Crystals with the rock-salt structure: screening for a target electron–phonon coupling constant

This report follows a search among 17 crystals with the rock-salt structure. The target is an electron–phonon coupling constant of 0.97 within 0.04, and we calculate each candidate with r2SCAN in the unnamed plane-wave code. The following table collects the Drude plasma energy of the candidates from earlier calculations.

| candidate | Drude plasma energy (eV) |
|---|---|
| InTe | 6.617 |
| ZrN | 8.908 |
| YSe | 6.472 |
| LaS | 5.822 |
| ScAs | 2.591 |
| TaC | 8.436 |
| ScP | 2.694 |
| GaTe | 7.634 |
| SnAs | 8.807 |
| HfC | 3.667 |
| SnSb | 8.662 |
| HfN | 9.350 |
| YS | 6.891 |
| SnP | 8.796 |
| TiC | 3.835 |
| LaSe | 5.484 |
| ZrC | 3.220 |

Earlier results for crystals with the rock-salt structure show that those with a higher Drude plasma energy mostly have a larger electron–phonon coupling constant, and this guides the choice.

1. The first candidate is SnSb, and its electron–phonon coupling constant comes out at 0.62.
2. To bring the value up, we take HfN, a crystal with a higher Drude plasma energy of 9.350 eV. The result is 0.97.

This crystal is the one the search looks for, so it ends here.